### LiMg7 (P-6m2): minimum optical phonon frequency against biaxial strain in the (0001) plane

Target: minimum optical phonon frequency of LiMg7 (P-6m2) equal to 60 cm⁻¹ ± 1 cm⁻¹, varying the biaxial strain in the (0001) plane. Method: CHGNet 0.3.0, run in the chgnet package. Only the settings -0.5, 0, +0.5 and +1 % can be computed.

The first run, at 0 %, gives 68 cm⁻¹.

Since the result lies above the target and one run fixes no direction, a further run is made at -0.5 %. It yields 61 cm⁻¹.

The tolerance is met, and no further runs are needed. The search took two runs.